The uniaxial strain along z is to be found at which GaN (wurtzite) has a band gap of 2.06 eV, within 0.02 eV. Calculations are done with LDA in the unnamed code. The available settings are limited to 0, +0.6, +1.2, +1.8, +2.4 and +3 %.

The search begins at 0 %, which gives 2.13 eV.

An extreme setting was used first and produced a result above the target. Only one side of the range is left to search. +1.8 % gave 1.94 eV.

A straight line through the two latest results meets the target at about +0.66 %. The setting +0.6 % is taken as nearest and gives 2.07 eV.

The target of 2.06 eV is met within the tolerance. The search is complete after three runs.